# Tuning the volume per atom of TaNb2VO10 (Cm) by pressure

I sought the pressure at which the volume per atom of TaNb2VO10 (Cm) comes to 12.34 Å³ with a tolerance of 0.06 Å³, running r2SCAN calculations in VASP at several settings. The available data are limited to the settings 0, 2, 4, 6 and 8 GPa.

At 2 GPa, the starting point, the result is 12.97 Å³. The value so far is too high. Since pressure lowers the volume per atom, I move to 6 GPa, which gives 12.38 Å³. The result falls within the tolerance, and two runs were enough to reach it.